Which strain along [001] under uniaxial stress gives InP (zinc blende) a transverse strain of 0.49 %? A deviation of up to 0.10 % is accepted. The transverse strain is calculated with PBE in VASP 6.6.1. Runs are possible only at -3, -1.5, +1.5 and +3 %.

Start at +3 %. This gives −1.00 %. Current value: too low. Because a crystal that is stretched in one direction usually shrinks across it, we move to +1.5 %. Result: −0.51 %. A straight line through the last two runs reaches the target near −1.6 %. The nearest available setting is −1.5 %, which gives 0.53 %. The target is 0.49 %, and this result lies within the tolerance. We stop here.